Adjusting biaxial strain in the (010) plane to reach a target volume per atom for MnZnTe2 (Cm)

Question: at which biaxial strain in the (010) plane does the volume per atom of MnZnTe2 (Cm) reach 30.014 Å³, within 0.040 Å³? Answered with PBE calculations in VASP. The available settings are -0.75, 0, +0.75 and +1.5 %, and no runs can be made at other values.

Run 1 at 0 % yields 30.268 Å³. So far the result is too high. Because stretching a crystal usually gives it more volume, the search moves to -0.75 %. The result there is 30.007 Å³. That lies close enough to the target of 30.014 Å³, and the search stops here after two runs.